My aim is a crystal among 12 crystals of space group R-3 with a shear modulus of 76.28 GPa, give or take 3.00 GPa. I run PBE calculations in VASP for one candidate after another.

I start from earlier calculations, which give the formation energy for every candidate:

```
candidate  formation energy (eV/atom)
TaPb2BiO6                     -1.7567
NaLiN2O6                      -0.9730
ZnSnCl6                       -0.9144
Li2NbVO6                      -2.3906
MgGeO3                        -2.1346
HfNiO3                        -2.2877
Li2NbBiO6                     -1.8937
Zr8O13                        -3.1120
ZnSnO3                        -1.5054
CaSc2SnO6                     -2.8168
MgTiB2O6                      -2.6927
MgSnO3                        -2.0903
```

For crystals of space group R-3, the shear modulus is mostly lower where the formation energy is higher, according to earlier results. This guided my choice.

I started with ZnSnCl6. Its shear modulus comes out as 14.00 GPa.

The value is too low. So the next pick is Li2NbVO6, whose formation energy is lower, at -2.3906 eV/atom. It gives 99.71 GPa.

A straight line through the last two results puts the target at a formation energy of about -1.9871 eV/atom. Of the remaining candidates, Li2NbBiO6 comes nearest (-1.8937 eV/atom), and it gives 74.20 GPa.

That result, 74.20 GPa for Li2NbBiO6, is close enough to 76.28 GPa, and the search ends here after three runs.